Volume per atom screening across crystals of space group P6/mmm

Calculations with MACE-MPA-0 in MACE, done one candidate at a time, were used to find which of 9 crystals of space group P6/mmm has a volume per atom of 32.277 Å³, within 0.600 Å³. Known beforehand for each candidate is its mean atomic mass:

| candidate | mean atomic mass (u) |
|---|---|
| TlPb2 | 206.26 |
| ScGa2 | 61.47 |
| In2Ni3Sb | 87.91 |
| MnCoGe2 | 64.78 |
| ScAl2 | 32.97 |
| YRu3B2 | 68.96 |
| In2Tl | 144.67 |
| ScB2 | 22.19 |
| YIr5 | 175.00 |

Earlier results for crystals of space group P6/mmm show that those with a higher mean atomic mass mostly have a larger volume per atom. That guides the choice here. The calculated volume per atom of ScGa2, the first candidate, is 17.868 Å³. Too low. Moving to a higher mean atomic mass, I ran TlPb2 (mean atomic mass 206.26 u) and got 32.132 Å³. This crystal meets the target within the tolerance. Total: two runs.